Among 10 single layers, the search looks for one with an ionisation energy of 4.7 eV (within 0.1 eV). Each candidate is calculated separately with r2SCAN+rVV10 in the unnamed plane-wave code.

The following table collects the band gap of the candidates, as found in earlier calculations.

```
candidate	band gap (eV)
CdNiCl4	2.58
MnNiCl4	1.60
In2SeS	2.18
Y2GeI2	0.43
SiSbTe3	1.33
MoS2	1.77
ZnMoO4	3.35
MoTe2	1.17
Li3Ga2InS6	2.89
MoSe2	1.57
```

The choice of candidates is guided by earlier results for single layers. In these, a larger band gap has mostly come with a higher ionisation energy. First, MoS2 is calculated. Its ionisation energy is 6.2 eV. To bring the result down, the search picks a crystal with a smaller band gap: MoTe2 (1.17 eV). It gives 5.1 eV. That is above the target. The next candidate therefore has a smaller band gap: Y2GeI2, at 0.43 eV, which gives 4.7 eV. The search stops here, since this crystal is the one that was looked for.